Which of the crystals of two elements has the wanted band gap

Using PBEsol in CP2K, we calculate the band gap of 9 crystals of two elements one by one until we find a band gap of 2.185 eV within 0.200 eV. Keep in mind that the geometries come from an r2SCAN+D3(BJ) relaxation carried out beforehand. The mean atomic mass is already known for every candidate and is listed below.

```
candidate	mean atomic mass (u)
Se2C (R-3c)	56.7
CO2 (Pnma)	14.7
CS2 (R-3c)	25.4
Te2C (R-3c)	89.1
Te2C (rutile)	89.1
Te2C (Pbcn)	89.1
CO2 (rutile)	14.7
HfTe5 (Cmcm)	136.1
CO2 (R-3c)	14.7
```

Earlier results for crystals of two elements show that those with a higher mean atomic mass mostly have a smaller band gap. We use this to decide which candidate to try next.

The first candidate is CO2 (R-3c), and its band gap comes out as 6.806 eV.

The value exceeds the target. Next is Te2C (R-3c), with a higher mean atomic mass, namely 89.1 u. The calculation gives 0.985 eV.

The result is below target, so Se2C, with a lower mean atomic mass of 56.7 u, is next. It gives 2.094 eV.

We have found the crystal we were looking for, after three runs.